Locating a desired shear modulus among crystals that contain nitrogen

Among 15 crystals that contain nitrogen, we searched for one with a shear modulus of 58.0 GPa, within 3.0 GPa, calculating the shear modulus with PBE+D3(BJ) in VASP for one candidate at a time.

The volume per atom of each candidate, known from earlier calculations, is listed below.

```
candidate       structure  volume per atom (Å³)
GaN           zinc blende                 11.53
Ti2BrN2Cl            Pmm2                 17.29
ZrBrN                Pmmn                 21.38
InBAsN              P-6m2                 18.26
Zr2BrN2Cl            Pmm2                 20.48
NbAlBr2N2              Pm                 17.27
AlGa2B3As3N3        P-62m                 15.65
ZrTiN2Cl2            Pmm2                 18.04
CdSiN2                R3m                 12.20
Hf2BrN2Cl             R3m                 17.52
B2PN                   Cm                  9.56
Zn2NCl                R3m                 16.59
CaMgHN             I4_1md                 12.99
ZrHfI2N2              R3m                 20.43
InN              wurtzite                 15.75
```

For crystals that contain nitrogen, earlier results indicated that the shear modulus was mostly lower when the volume per atom was larger. The choice of candidates followed this trend.

The first candidate was AlGa2B3As3N3, with a calculated shear modulus of 43.6 GPa.

To raise the result, we selected CaMgHN, whose volume per atom of 12.99 Å³ was smaller, and obtained 59.0 GPa.

This crystal was accordingly the one sought, and no further candidates were examined after two runs.